The aim was to find which of 16 crystals that contain sulfur had a formation energy of -0.5965 eV/atom, within 0.0500 eV/atom. The formation energy was calculated for one candidate at a time with PBE in VASP.

Known values of the mean atomic mass for the candidates were as follows.

```
candidate	mean atomic mass (u)
Mg2Zn2TeSe2S (P-42_1m)	62.12
TaPb2SbS6 (C2/m)	90.95
NaBiSeS (I4_1md)	85.75
In3Ge2BiS8 (C222)	68.23
Zn6TeS5 (Cm)	56.68
Zn3Be2SeS4 (R3m)	42.14
ZrSeS (Imma)	67.42
Ge4TeSeS2 (I-4m2)	70.15
Li2NbBiS6 (R3)	50.81
GePbSeS (Pmm2)	97.72
Cu2SeSO8 (Amm2)	30.51
Ga4Se2SI (Cm)	74.47
Zn6Hg2SeS7 (P3m1)	68.55
CaSO4 (Pmn2_1)	22.69
Mg2SO4 (P2/c)	20.67
PdPt2S3 (Cmc2_1)	98.79
```

Among crystals that contain sulfur, a higher mean atomic mass had mostly gone with a higher formation energy in earlier results. The search used this as a guide, within crystals that contain sulfur only.

Candidate 1, Cu2SeSO8, gave a formation energy of -0.7801 eV/atom.

Since the value fell short of the target, Zn3Be2SeS4 was chosen for its higher mean atomic mass of 42.14 u. Its result was -0.8087 eV/atom.

With Zn3Be2SeS4 the result moved away from the target, contrary to the rule of thumb. More than the mean atomic mass was involved, so the search went on. Since the value fell short of the target, Zn6TeS5 was chosen for its higher mean atomic mass of 56.68 u. Its result was -0.7074 eV/atom.

From the last two points, a straight line gave about 72.60 u for the mean atomic mass at the target. Ga4Se2SI, with 74.47 u, was nearest among those left and gave -0.3263 eV/atom.

A straight line through the last two results put the target at a mean atomic mass of about 61.86 u. Of the remaining candidates, Mg2Zn2TeSe2S came nearest (62.12 u) and gave -0.9092 eV/atom.

A straight line through the two latest results set the target near a mean atomic mass of 68.75 u, so Zn6Hg2SeS7, at 68.55 u, was calculated next. It gave -0.5922 eV/atom.

This was the crystal sought, and the search for -0.5965 eV/atom ended after six runs.